### Searching crystals that contain sodium for a chosen minimum direct gap

The aim is to find, among 10 crystals that contain sodium, a crystal with a minimum direct gap of 2.113 eV, allowing 0.100 eV. Calculations with PBEsol+D3(BJ) in GPAW 26.7.0 are done for one candidate after another.

Earlier calculations give the formation energy of each candidate, as listed in the following table.

| candidate | structure | formation energy (eV/atom) |
|---|---|---|
| NaInCl4 | R-3m | -1.35 |
| Na2BrCl | R-3m | -1.89 |
| NaCdF3 | cubic perovskite | -2.20 |
| NaICl2 | R-3m | -1.10 |
| NaAlSi | half-Heusler | 0.07 |
| NaInSe2 | R-3m | -0.82 |
| NaInS2 | R-3m | -1.06 |
| NaInF4 | R-3m | -2.62 |
| NaHF2 | R-3m | -2.31 |
| Ba2NaBrO6 | Fm-3m | -1.60 |

For crystals that contain sodium, earlier results indicate that the minimum direct gap is mostly smaller where the formation energy is higher. This relation helps in choosing which candidate to try.

The first candidate is NaAlSi, and its minimum direct gap comes out as 1.504 eV.

That falls short of the target, which points to a lower formation energy. The next candidate is NaInS2 (-1.06 eV/atom), and it yields 2.053 eV.

That crystal meets the target within the tolerance, so the search concludes here, having taken two runs.